Which biaxial strain in the (001) plane gives LiC (Immm) a band gap of 3.114 eV? A deviation of up to 0.010 eV is accepted. The band gap is calculated with PBEsol in ABINIT. Only -0.8, 0, +0.8 and +1.6 % are open to calculation.

The first setting tried is 0 %. It yields 3.143 eV.

The value is too high. One run cannot tell the direction. We try +1.6 % next and get 3.276 eV.

The step went the wrong way. A run at -0.8 %, on the opposite side, gives 3.074 eV.

No available setting works. The results for -0.8 % and 0 % straddle the target of 3.114 eV, yet neither is within the tolerance. We report 0 %, which gives 3.143 eV. A linear estimate places the target at about -0.34 %.